The question for AlB3N4 (Imm2) is at which pressure its density reaches 2.62 g/cm³, within 0.01 g/cm³. We answer it with MACE-MPA-0+D3(BJ) calculations in MACE 0.3.16. We can run the calculations at 0, 1.5, 3, 4.5 and 6 GPa and at no other settings.

Starting point: 0 GPa, which gives 2.54 g/cm³.

So far the result is too low. We know that pressure raises the density, so that points to 3 GPa as the next setting. It gives 2.68 g/cm³.

From the last two runs, a linear estimate lands at about 1.7 GPa. The closest setting we can use is 1.5 GPa. Result: 2.63 g/cm³.

This one is within tolerance. 1.5 GPa gives 2.63 g/cm³ against a target of 2.62 g/cm³, found in three runs.